At which biaxial strain in the (001) plane does the volume per atom of Si3Sn (P-4m2) reach 23.390 Å³, within 0.050 Å³? PBE calculations in the unnamed plane-wave code answer this. The set of possible settings consists of -1.6, -0.8, 0, +0.8 and +1.6 % and nothing in between.

The first run, at 0 %, gives 23.891 Å³. The current result is too high. We use the fact that stretching a crystal usually gives it more volume and choose -1.6 % as the next setting. This run gives 23.421 Å³. We accept this result, since it falls within the tolerance around the target 23.390 Å³. The search ends after two runs.